The question is at which strain along [11-20] under uniaxial stress the phonon-limited electron mobility at 300 K across the stress of YHSe (P-6m2) reaches 330 cm²/(V s), within 2 cm²/(V s). Calculations with PBEsol in Quantum ESPRESSO are used to answer it. For the mobility, the bands were fitted to HSE06 in VASP, and the electron–phonon couplings come from a GGA in Quantum ESPRESSO. No settings other than 0, +0.8, +1.6 and +2.4 % can be run.

A first run at +2.4 % gives 320 cm²/(V s). The opening run, at an outermost setting, returned a value below the target. All remaining candidates lie on one side of it. The search continues with +1.6 %, which gives 324 cm²/(V s). The direction was correct, but the step was too short. The search continues at +0.8 %, which yields 333 cm²/(V s). The settings +0.8 % and +1.6 % are neighbours, and their results enclose the target of 330 cm²/(V s). Both fall outside the tolerance. Of the two, +0.8 % is closer, with 333 cm²/(V s). The target would be reached at about +1.07 % on a straight line between them.